## On the transverse speed of sound of crystals of four elements and the search for a target value

A crystal with a transverse speed of sound of 3.559 km/s within 0.090 km/s is sought among 11 crystals of four elements. The calculations, performed one candidate at a time, employ MACE-MPA-0 in MACE.

The mean atomic mass of each candidate, already known, is listed below.

| candidate | structure | mean atomic mass (u) |
|---|---|---|
| AlGa3P2N2 | Pm | 40.8 |
| ScTaSi2O8 | I-4m2 | 34.2 |
| Al2Ni2Cu3Ag3 | Pm | 68.6 |
| Zr3Ru2MoSi3 | Amm2 | 72.9 |
| TaNb2VC4 | R3m | 58.2 |
| Ba2ZrHfO6 | P4/mmm | 64.0 |
| CaZrPI | R3m | 72.3 |
| Y4Pt4GeSn3 | P-43m | 130.4 |
| Nb3Pt4WSi4 | Pm | 112.9 |
| AlInP6O18 | P1 | 23.7 |
| TiNb2CN2 | I4mm | 45.6 |

As earlier results for crystals of four elements show, candidates whose mean atomic mass is higher usually have a transverse speed of sound that is lower. The search is steered by this trend. Calculation of the transverse speed of sound of Al2Ni2Cu3Ag3, the first candidate, gives 2.174 km/s. The result being too low, the search proceeds to AlInP6O18, whose mean atomic mass of 23.7 u is lower. It returns 3.866 km/s. A straight line through the last two results places the target at a mean atomic mass of about 31.8 u. Among the remaining candidates, ScTaSi2O8 (34.2 u) comes closest and gives 4.253 km/s. The result for ScTaSi2O8 moved away from the target, contrary to the rule of thumb, indicating that the mean atomic mass is not the only factor. The search continues. With the result too high, TaNb2VC4 is selected for its higher mean atomic mass (58.2 u). Its calculated value is 4.568 km/s. Contrary to the rule of thumb, TaNb2VC4 moved the result away from the target. Evidently the mean atomic mass does not account for everything, and the search goes on. With the result too high, Ba2ZrHfO6 is selected for its higher mean atomic mass (64.0 u). Its calculated value is 3.599 km/s. With this result, the desired crystal has been found after five runs in total.